Target: a band gap of 1.45 eV for Al2GaInSbAs3 (P2_1), give or take 0.02 eV. The setting to find is the pressure. Calculations are done with HSE06 in VASP. The crystal structures were relaxed beforehand with PBEsol, a different method from the one used here. The available settings are 0, 1.5, 3, 4.5 and 6 GPa. There are no runs at any other setting.

The first run is at 0 GPa and gives 1.42 eV.
We started at one end of the settings and landed too low. So the search continues on the only side left, with 3 GPa, giving 1.57 eV.
The target lies between the results at 0 GPa and 3 GPa, so next is 1.5 GPa, between the two. It gives 1.51 eV.
0 GPa and 1.5 GPa are neighbouring settings, and the target of 1.45 eV lies between their results. Neither result is within the tolerance, so no setting qualifies. The closest is 0 GPa, at 1.42 eV. A straight line between the two results reaches 1.45 eV at about 0.5 GPa.